Which of 10 crystals of three elements has a maximum zone-centre phonon frequency without LO shift of 916.5 cm⁻¹, within 30.0 cm⁻¹? To find out, we calculate the maximum zone-centre phonon frequency without LO shift with PET-OMAD-S+D3(BJ) in UPET 0.3.1, one candidate at a time.

For each candidate, the volume per atom is known from previous calculations. These values are collected here.

\begin{tabular}{lrr}
\hline
candidate & structure & volume per atom (Å³) \\
\hline
As2Te2S & R3m & 23.02 \\
Al4SbAs3 & R3m & 23.62 \\
Al4SbAs3 & P-43m & 23.66 \\
Si5SnC6 & Cm & 11.00 \\
ZnGeN2 & R3m & 11.27 \\
ZnHg2Te3 & Imm2 & 31.02 \\
Zr3Si3N8 & C2 & 11.51 \\
W4Te3Se5 & P3m1 & 20.31 \\
NaLi2Sb & Heusler & 17.80 \\
WMoS4 & P-6m2 & 16.40 \\
\hline
\end{tabular}

To choose among the candidates, we relied on a trend seen in earlier results for crystals of three elements: a larger volume per atom mostly goes with a lower maximum zone-centre phonon frequency without LO shift.

1. First we calculate ZnGeN2, which gives 779.4 cm⁻¹.
2. That is too low. The next candidate should have a smaller volume per atom, so we choose Si5SnC6, with 11.00 Å³, and obtain 895.2 cm⁻¹.

This crystal fulfils the target of 916.5 cm⁻¹. It is the one we were looking for, found after two runs.